**Which pressure gives the wanted lattice parameter a for Pt3Sn (Cu3Au type)**

For Pt3Sn (Cu3Au type), I need the pressure that brings the lattice parameter a to 3.9958 Å, within 0.0040 Å. The runs use PET-OMAD-S in UPET 0.3.1. Only 0, 3, 6, 9 and 12 GPa can be computed, so I stay with those.

I begin with 3 GPa and get 3.9846 Å.

Current result: too low. Because pressure usually shortens the lattice parameters, the next setting is 0 GPa. It gives 4.0035 Å.

No setting meets the tolerance. The target lies between the results of 0 GPa and 3 GPa, but neither is close enough. The closer one is 0 GPa, with 4.0035 Å. A straight line between the two results reaches 3.9958 Å at about 1.2 GPa.